We look among 13 crystals that contain oxygen for one with a Debye temperature of 231.8 K, within 10.0 K. The candidates are calculated one after the other with PET-OMat-S, using UPET 0.3.1. As a guide, the table below shows the mean atomic mass of each candidate, known beforehand.

```
candidate,structure,mean atomic mass (u)
TaMnO4,C2/m,50
CdCoO2,P4/mmm,51
Mg2CdCuO4,Pm,36
CrFe3O6,R3,32
Sc2FeBiO6,R3,45
TiBiO3,cubic perovskite,61
HfTi2TaO8,Pmmm,49
TaGaO4,C2/m,52
NbVO4,P-42_1m,35
LaHfTaO6,P312,66
LaSc2FeO6,R3,38
TaNb2VO8,Cmm2,45
LaScBi2O6,R3,70
```

Earlier results for crystals that contain oxygen show that those with a higher mean atomic mass mostly have a lower Debye temperature. This guides the choice of the next candidate.

Starting with LaSc2FeO6, we obtain a Debye temperature of 494.8 K.

The result is above the target. We therefore move to a higher mean atomic mass and take LaHfTaO6 (66 u), which gives 370.9 K.

Since the value exceeds the target, the next candidate should have a higher mean atomic mass. This is LaScBi2O6, at 70 u, which yields 237.1 K.

This crystal meets the requirement, and the search is complete.